Ti3Mo2C2N3 (R3m): solving for the pressure that yields a given volume per atom

Goal of this workflow: a volume per atom of 9.61 Å³ (within 0.02 Å³) for Ti3Mo2C2N3 (R3m), reached by adjusting the pressure. Each run is an r2SCAN calculation in VASP 6.6.1. You can choose from 0, 4, 8, 12 and 16 GPa. Other settings cannot be run.

The first run, at 4 GPa, gives 9.83 Å³. We know that pressure lowers the volume per atom. With the current value too high, the workflow steps to 8 GPa and obtains 9.71 Å³.

A linear estimate from the last two runs suggests 11.3 GPa. The nearest setting on offer is 12 GPa, and it gives 9.60 Å³. This meets the target within the tolerance. The search took three runs in total.

Here is the full list of runs described above, from first to last.

```
pressure (GPa),volume per atom (Å³)
4,9.83
8,9.71
12,9.60
```